Target: a strain normal to the plane of 0.50 % (tolerance 0.09 %) for RhIrO4 (Cmmm), adjusted through the biaxial strain in the (100) plane. Method: PET-MAD-S 1.6, UPET 0.3.1. Within this data set, the setting takes the values -2, -1, +1 and +2 % only.

The initial calculation at -2 % yields 0.93 %. The result is too high. The side of the next step is fixed by the fact that a crystal that is stretched in a plane usually gets thinner across it, and the run at +1 % gave -0.47 %. A straight line through the last two runs reaches the target at about -1.1 %. The nearest available setting is -1 %, which gives 0.45 %. -1 % yields 0.45 % and thus satisfies the target of 0.50 %. The search comprised three runs.